Using PBE in SIESTA 5.4.2, we calculate the effective electron mass of 12 crystals of three elements one at a time until we find one that reaches 1.019 mₑ within 0.030 mₑ. Each candidate's band gap is already available from earlier calculations, and the table below sets these values out.

```json
[
  {"candidate": "CsAlH4", "structure": "Cmc2_1", "band gap (eV)": 2.89},
  {"candidate": "GeSn3O8", "structure": "P2", "band gap (eV)": 0.54},
  {"candidate": "CaSnO3", "structure": "cubic perovskite", "band gap (eV)": 0.83},
  {"candidate": "Si7SnC8", "structure": "P3m1", "band gap (eV)": 0.56},
  {"candidate": "Mg5SeS4", "structure": "R3m", "band gap (eV)": 2.63},
  {"candidate": "ZnCd3Se4", "structure": "P2_1", "band gap (eV)": 0.81},
  {"candidate": "Zn5PbSe6", "structure": "P3m1", "band gap (eV)": 0.79},
  {"candidate": "HfZnO3", "structure": "C2/m", "band gap (eV)": 3.47},
  {"candidate": "BaHgSe2", "structure": "R-3m", "band gap (eV)": 1.71},
  {"candidate": "Zn3Te2Se", "structure": "P6_3mc", "band gap (eV)": 0.81},
  {"candidate": "Zn5GeO6", "structure": "P3m1", "band gap (eV)": 0.45},
  {"candidate": "GeCO4", "structure": "Cc", "band gap (eV)": 3.11}
]
```

Within crystals of three elements, earlier results show that a larger effective electron mass is mostly found together with a larger band gap, and we let this guide the choice. Our first choice is Zn5GeO6, for which we obtain 0.212 mₑ. Since the value is too low, the search turns to a larger band gap, choosing GeCO4 (3.11 eV). It gives 1.035 mₑ. This crystal thus meets the target of 1.019 mₑ within the tolerance, and the search is complete after two runs.